Minimum direct gap of Cs2InAuCl6 (Pmn2_1) as a function of pressure

The aim is to set the pressure so that Cs2InAuCl6 (Pmn2_1) reaches a minimum direct gap of 2.18 eV, to within 0.02 eV. Calculations with HSE06@PBE in GPAW are used for this. The calculations used structures already relaxed with a different method, PBE. Bear in mind that the runs are limited to 0, 2, 4 and 8 GPa.

At 8 GPa, the starting point, the value is 2.42 eV.

Starting at an extreme setting gave a value that was too high. Only one direction is now open. The next run uses 2 GPa and returns 2.08 eV.

A straight line through the last two runs reaches the target at about 3.8 GPa. The nearest setting available is 4 GPa. It gives 2.18 eV.

The target is met at 4 GPa, with 2.18 eV. In total we needed three runs.